The task is to find the biaxial strain in the (0001) plane at which the volume per atom of Ru (hcp) reaches 12.919 Å³, within 0.030 Å³. We answer this with r2SCAN calculations in the unnamed code. The available settings are -3, -2, -1 and 0 %. Calculations at any other setting cannot be requested.

At 0 %, the first calculation gives 13.494 Å³. The next run uses -2 %. It was chosen because the value so far is too high and because stretching a crystal usually gives it more volume. The result is 13.100 Å³. The linear estimate from the last two runs is about -2.9 %, so the next run is at -3 %, the nearest available setting. It gives 12.903 Å³. With that, the target is reached within the tolerance and the workflow stops.